Co2NiPt3 (C2/m): determination of the biaxial strain in the (001) plane that yields a target density

It is to be determined at which biaxial strain in the (001) plane the density of Co2NiPt3 (C2/m) reaches 15.719 g/cm³, within 0.010 g/cm³. This is answered by calculations with PET-OMat-S in UPET. Only the settings -1.5, -1, -0.5 and 0 % are available for runs.

The first run is made at 0 % and gives 15.561 g/cm³. The next setting is −0.5 %, since the value so far is too low and stretching a crystal usually lowers its density. The run with −0.5 % returns 15.643 g/cm³.

From a linear estimate based on the last two results, the target is expected near −0.96 %. The closest setting that can be used is −1 %, where 15.726 g/cm³ is obtained. With this result inside the tolerance, the search is complete after three runs.